For In2SeS (P-6m2), I'm looking for the biaxial strain in the (0001) plane that gives a density of 4.93 g/cm³ ± 0.01 g/cm³, using PBE+D3(BJ) in GPAW 26.7.0. The settings we could run are 0, +1, +2 and +3 %. Nothing in between was computed.

Run 1 at +2 % comes out at 4.99 g/cm³.

The value so far is too high. Since stretching a crystal usually lowers its density, the next run goes to +3 %, which gives 4.93 g/cm³.

Close enough to the target of 4.93 g/cm³. Done after two runs.